# Adjusting the biaxial strain in the (001) plane to obtain a target band gap for Sn4Se3S5 (Cm)

We searched for the biaxial strain in the (001) plane that brought the band gap of Sn4Se3S5 (Cm) to 0.340 eV, within 0.010 eV, using PBEsol calculations performed with VASP. The grid of settings comprised -2.4, -1.6, -0.8 and 0 % only.

At 0 %, the initial calculation yielded 0.496 eV. A value that was too high came from the first run, which used an extreme setting. The remaining settings all lay on one side, so −0.8 % was taken next, with a result of 0.420 eV.

According to a linear estimate based on the last two runs, the target lay at about −1.64 %. The next run was therefore made at −1.6 %, giving 0.335 eV. This agreed with the target of 0.340 eV within the tolerance, and no more runs were needed after three runs.